Among 11 crystals that contain carbon, we look for one with a shear modulus of 52 GPa within 5 GPa, calculating the shear modulus with PET-OMAD-S in UPET for one candidate at a time. For each candidate, the formation energy is already known from earlier calculations:

| candidate | formation energy (eV/atom) |
|---|---|
| HfWMoC3 (P3m1) | −0.283 |
| Ta2Nb3C5 (Amm2) | −0.255 |
| Si7GeC2 (Cm) | 0.138 |
| Ta3NbCN3 (Cm) | −0.675 |
| TaNb4CN4 (P3m1) | −1.160 |
| Si3Ge3PbC (P3m1) | 0.317 |
| ZrTiCN (P4/mmm) | −1.443 |
| Cs2GeCS (P-6m2) | 0.267 |
| Ti2WMoCN (Pmm2) | −0.710 |
| Sr2LiCBr (P4/mmm) | −0.388 |
| Si3Ge2SnC2 (Cmm2) | 0.356 |

For crystals that contain carbon, earlier results link a higher formation energy to a mostly lower shear modulus, and the search relies on this link.

The search starts at Ti2WMoCN, whose shear modulus is 90 GPa. The value exceeds the target, so we move to HfWMoC3, whose formation energy of −0.283 eV/atom is higher. It gives 144 GPa. The result for HfWMoC3 moves away from the target, against the rule of thumb, so the formation energy does not decide the matter on its own. Since the result is too high, the next candidate has a higher formation energy. We choose Si3Ge2SnC2 (0.356 eV/atom) and obtain 47 GPa. This crystal is the one the search looks for, so it ends here.